Which of 10 crystals of space group Cm has a Debye temperature of 461 K, within 10 K? To find out, we calculate the Debye temperature of one candidate after another with PET-MAD-S 1.6 in UPET. Known values of the mean atomic mass for the candidates are collected in this table.

| candidate | mean atomic mass (u) |
|---|---|
| Mg2ZnCdSe4 | 67.79 |
| Tl3AsSeS2 | 118.74 |
| Al5SbAs3P | 51.24 |
| W2MoN3 | 84.28 |
| Ge5C7 | 37.27 |
| Al3Ga2InP6 | 43.42 |
| In2BAsP2 | 62.89 |
| Ga3In3Sb2As4 | 91.40 |
| HfSnC2 | 80.31 |
| Sn2Bi2Te5 | 143.71 |

For crystals of space group Cm, previous results indicate that the Debye temperature is mostly lower where the mean atomic mass is higher. This trend is used to choose candidates.

The search begins with In2BAsP2. Its calculated Debye temperature is 353 K.

Since the value is too low, the next candidate is Ge5C7, with a lower mean atomic mass of 37.27 u. Its result is 464 K.

It matches the target of 461 K within the tolerance, and the search stops after two runs.